Tuning of ZrCu (Cm) toward a target in-plane stress by means of the biaxial strain in the (100) plane

The aim is to identify the biaxial strain in the (100) plane for which the in-plane stress of ZrCu (Cm) equals -1.7 GPa to within 0.3 GPa. This is addressed by calculations with VASP at the PBEsol level. The settings accessible to the calculations are restricted to -2.4, -1.2, +1.2 and +2.4 %.

Starting at -2.4 %, the calculation yields -2.7 GPa.

It is known that more stretching needs more tensile stress. With the value so far too low, -1.2 % was therefore calculated next, giving -1.2 GPa.

Between the neighbouring settings -2.4 % and -1.2 %, the calculated values enclose the target of -1.7 GPa, yet neither is close enough to it. Of the two, -1.2 % is closer, giving -1.2 GPa. The target is estimated by linear interpolation to be reached near -1.6 %.